## Finding the biaxial strain in the (0001) plane that gives Nb2BiSbS4 (P-3m1) a wanted density

The task: find the biaxial strain in the (0001) plane at which Nb2BiSbS4 (P-3m1) has a density of 6.24 g/cm³, to within 0.01 g/cm³. Each run is a PBE calculation in VASP. Keep in mind that runs can be done at -1, -0.5, 0, +0.5 and +1 % and nowhere in between.

We start at 0 % and get 6.19 g/cm³. So far the result is too low. We know that stretching a crystal usually lowers its density, so we move to -1 % and get 6.29 g/cm³. Draw a straight line through the last two results: it hits the target near -0.50 %. The nearest setting we can use is -0.5 %, and it gives 6.24 g/cm³. The result is within the tolerance, so no more runs are needed. The search took three runs.